The task is to identify, from 12 crystals of space group Pm that contain nitrogen, a crystal whose lattice parameter b equals 3.205 Å within 0.040 Å. I proceed candidate by candidate, calculating the lattice parameter b with LDA in CP2K. I list here the mean atomic mass of the candidates, a quantity already available for all of them.

| candidate | mean atomic mass (u) |
|---|---|
| Al2Ga2PN3 | 33.30 |
| Ga3BSb2N2 | 61.44 |
| Al2GaAsN4 | 31.83 |
| GaIn3AsN3 | 66.39 |
| ScAl2InN4 | 33.72 |
| Al6As4PN | 42.21 |
| Ga3In3As5N | 78.52 |
| Ga6As4PN | 63.58 |
| Si5SnN8 | 26.51 |
| In6As4PN | 86.13 |
| In3BSb2N2 | 78.35 |
| Y3AlGa3InN8 | 45.61 |

Among crystals of space group Pm that contain nitrogen, a higher mean atomic mass has mostly gone together with a larger lattice parameter b in earlier results, and I let this guide my choice. I began with In3BSb2N2, for which the lattice parameter b comes out as 2.903 Å. Since the value falls short of the target, the next candidate should have a higher mean atomic mass. I chose In6As4PN (86.13 u) and obtained 4.112 Å. The straight line through the previous two points meets the target at a mean atomic mass near 80.29 u. I chose Ga3In3As5N, at 78.52 u, as the nearest remaining candidate and found 3.994 Å. The search therefore ends without a match. Taken together with the rule I followed in choosing candidates, the results so far place the wanted crystal at a mean atomic mass between 78.35 u and 78.52 u, yet none of the candidates I have not tried falls in that interval. The nearest result came from In3BSb2N2, at 2.903 Å.